Among 8 crystals that contain caesium, I want one whose band gap is 2.77 eV, within 0.08 eV. I run HSE03 in VASP 6.6.1, one candidate after another. All structures had been relaxed with r2SCAN first.

Known mean atomic mass for all candidates:

```
candidate           mean atomic mass (u)
CsYSe2 (R-3m)                         95
Cs2PdI6 (I4/mmm)                     126
CsLaSe2 (R-3m)                       107
CsCoCl3 (P6_3/mmc)                    60
Cs4MnNi3F12 (R-3m)                    50
CsCu2Br3 (Cmcm)                       83
CsScSe2 (R-3m)                        84
Cs4Ni3HgF12 (R-3m)                    57
```

For crystals that contain caesium, I know from earlier results that the band gap is mostly smaller when the mean atomic mass is higher. I pick candidates accordingly. First candidate: Cs4Ni3HgF12. Result: 3.98 eV. Too high. Moving to a higher mean atomic mass, the next choice is CsScSe2 (84 u), which yields 2.03 eV. Linear estimate: the target lies near a mean atomic mass of 74 u. The closest remaining candidate is CsCu2Br3 (83 u), which gives 2.81 eV. That matches 2.77 eV, so the search ends here.